## Which of the crystals of two elements has the wanted mean nearest-neighbour distance?

Which crystal has a mean nearest-neighbour distance of 1.718 Å, within 0.050 Å? There are 11 crystals of two elements to choose from. We calculate the mean nearest-neighbour distance for one at a time, with PET-OMAD-S in UPET.

The mean atomic mass is known in advance for each crystal. Here are the values.

| candidate | mean atomic mass (u) |
|---|---|
| RuC2 (Pmmn) | 41.70 |
| Ta3Au (Fm-3m) | 184.95 |
| AlAu (P2_1/m) | 111.98 |
| CdSe (P4_2/mnm) | 95.69 |
| RuRe (P-3m1) | 143.64 |
| SiC (Pnnm) | 20.05 |
| V3Au (Cu3Au type) | 87.45 |
| LaSn2 (Cmmm) | 125.44 |
| Si3Ge (P2/m) | 39.22 |
| Al2Cd (I4/mmm) | 55.46 |
| RuSi2 (fluorite) | 52.41 |

Among crystals of two elements, a higher mean atomic mass mostly goes with a larger mean nearest-neighbour distance. This is known from earlier results, and it guides our choice.

The first candidate is CdSe. Its mean nearest-neighbour distance comes out as 2.609 Å.

This is too high. So we pick a crystal with a lower mean atomic mass: Si3Ge, with 39.22 u. It gives 2.360 Å.

We are too high. A crystal with a lower mean atomic mass should help. SiC has 20.05 u and gives 1.738 Å.

So this is the crystal we wanted. The search took three runs.